Screening of crystals that contain nitrogen for a prescribed effective hole mass

This search determines which of 9 crystals that contain nitrogen reaches an effective hole mass of 0.320 mₑ within 0.050 mₑ. The effective hole mass is obtained with LDA in FLEUR, for one candidate per run. Atomic positions and cell parameters were taken from a preceding PBEsol relaxation. Values of minimum direct gap for all candidates are available from earlier calculations and are given in the table.

```
candidate	structure	minimum direct gap (eV)
YScGa2N4	R-3m	0.978
YAlGa2N4	Pm	1.835
ScGaN2	R-3m	2.786
YAl2GaN4	P-42m	2.551
YInN2	R-3m	1.239
ScIn2N3	P-3m1	1.239
AlIn4N5	I4/mmm	1.037
ScInN2	I-42d	2.324
InBN2	P-4m2	0.854
```

Earlier results for crystals that contain nitrogen show that those with a larger minimum direct gap mostly have a larger effective hole mass. This guides the choice of candidates.

The search begins with YScGa2N4, which gives 0.488 mₑ.

To lower the result, InBN2 is chosen, whose minimum direct gap is smaller (0.854 eV). Its value is 0.320 mₑ.

This crystal meets the criterion, which concludes the search.